### Biaxial strain in the (0001) plane as a means to set the elastic constant C12 of Zn2TeS (P3m1)

At which biaxial strain in the (0001) plane does the elastic constant C12 of Zn2TeS (P3m1) come to 34.62 GPa, within 0.60 GPa? This is answered with PBEsol in Quantum ESPRESSO. The calculations cover only the settings 0, +1, +2 and +3 %.

A first run is made at +3 %. The result is 33.43 GPa. Too low a result at the end of the range leaves only one direction open. The first run gave such a result. The next run therefore uses +1 %. It yields 40.04 GPa.

The target lies between the results at +1 % and +3 %. So the next run is at +2 %, between the two. It gives 36.62 GPa. The settings +2 % and +3 % are neighbours. The target of 34.62 GPa lies between their results. Neither result is within the tolerance. The closest is +3 %, with 33.43 GPa. A straight line between the two results reaches the target at about +2.6 %.